We search 11 crystals that contain mercury for a density of 8.5 g/cm³, allowing 0.1 g/cm³. The candidates are calculated one after another with r2SCAN, using GPAW. The following table gives the known mean atomic mass for each candidate.

```
candidate                   mean atomic mass (u)
HgRuP2 (R3m)                                90.9
MgHgGePbAs4 (I-4)                          100.6
ZnCd2HgTe4 (Pm)                            125.1
ZnHgS2 (P6_3mc)                             82.5
HgSe (P3_221)                              139.8
HgSiSbAs (I2_12_12_1)                      106.3
GaCuHg2S4 (Aem2)                            82.8
ZnCdHg2Te4 (Pmm2)                          136.2
Hg4SeS3 (P-43m)                            122.2
TlHgBr3 (cubic perovskite)                 128.9
Hg3Se2S (I-4m2)                            132.0
```

In crystals that contain mercury, as earlier results show, the density is mostly higher where the mean atomic mass is higher. This points to which candidate to take.

For the first candidate, HgRuP2, the calculation gives 7.3 g/cm³.

This is too low, so the next candidate should have a higher mean atomic mass: ZnCd2HgTe4, with 125.1 u. It gives 6.2 g/cm³.

The result for ZnCd2HgTe4 moved away from the target, against the rule of thumb, so the mean atomic mass is not all that counts. The search continues. Since the value is too low, we choose HgSe, whose mean atomic mass is higher, at 139.8 u. Its result is 8.5 g/cm³.

This is the crystal we were looking for, so the search ends here.